The task is to find the biaxial strain in the (0001) plane at which Zn4GaInO7 (P6_3/mmc) has an in-plane stress of 3.133 GPa, to within 0.600 GPa. The calculations use PBE in the unnamed plane-wave code. Calculations are available only at the following settings: -2.4, -1.2, +1.2 and +2.4 %.

Run one is made at -2.4 %. It gives -6.525 GPa. Because more stretching needs more tensile stress, a result that is too low tells us which side to search on. The next run uses -1.2 % and gives -3.085 GPa.

A straight line through the last two runs reaches the target at about +1.0 %. The nearest available setting is +1.2 %, which gives 2.763 GPa. Since this lies within the tolerance, the search is finished.